The question is which of 8 crystals of space group Pmm2 reaches a formation energy of -0.796 eV/atom, give or take 0.090 eV/atom. Each candidate gets its own PBEsol calculation in the unnamed code.

Earlier calculations give us the mean nearest-neighbour distance for each candidate, listed here:

| candidate | mean nearest-neighbour distance (Å) |
|---|---|
| CoNiIrRuSi8 | 2.34 |
| HfNbPb2O6 | 2.12 |
| B2SbAs | 2.14 |
| CoPtIrRuSi8 | 2.36 |
| CoPdIrRuSi8 | 2.36 |
| Ta2NbRuN4 | 2.13 |
| Co5CuSn2 | 2.50 |
| Sr2LaTaO6 | 2.09 |

Earlier results for crystals of space group Pmm2 show that those with a larger mean nearest-neighbour distance mostly have a higher formation energy. We can use that to guide the choice.

Our first calculation is for HfNbPb2O6, and it gives -2.284 eV/atom. Too low. Next is CoNiIrRuSi8, whose mean nearest-neighbour distance is larger at 2.34 Å, and it gives -0.493 eV/atom. The value being too high, the search turns to B2SbAs, which has a smaller mean nearest-neighbour distance (2.14 Å). Its calculated value is 0.220 eV/atom. So B2SbAs took us further from the target, even though mean nearest-neighbour distance said otherwise. Mean nearest-neighbour distance is only a rough guide, and the search continues. Since the result is above the target, we pick Ta2NbRuN4 with its smaller mean nearest-neighbour distance of 2.13 Å. That gives -0.824 eV/atom. So this is the crystal we were looking for.